This search runs through 10 crystals of two elements one by one. It stops at a longitudinal speed of sound of 5.93 km/s, within 0.20 km/s. All calculations use PET-MAD-S 1.6 in UPET 0.3.1. Each candidate has a volume per atom from earlier calculations. These are listed below.

| candidate | volume per atom (Å³) |
|---|---|
| SrB6 (Pm-3m) | 10.48 |
| Si3Ge7 (Cm) | 21.99 |
| Hf2Rh (I4/mcm) | 19.23 |
| GeS (rock salt) | 19.89 |
| InP (zinc blende) | 25.72 |
| NiP2 (Pa-3) | 13.48 |
| HgTe (P3_121) | 33.29 |
| LaZn (CsCl type) | 26.23 |
| Ge3N4 (I-43d) | 11.24 |
| AgMo (Cmmm) | 16.53 |

Earlier results cover crystals of two elements. In these, the longitudinal speed of sound is mostly lower where the volume per atom is larger. The search uses this as a guide.

The search starts with AgMo. The result is 4.57 km/s.

This undershoots. The search turns to Ge3N4, whose volume per atom is smaller at 11.24 Å³. The result is 7.81 km/s.

Linear estimate for the volume per atom: about 14.31 Å³. Nearest remaining candidate: NiP2, at 13.48 Å³. Result: 7.34 km/s.

The search ends without a match. Based on the results so far and the rule that guided the search, the wanted crystal should have a volume per atom between 13.48 Å³ and 16.53 Å³. No untried candidate falls in that range. The closest result was that of AgMo, at 4.57 km/s.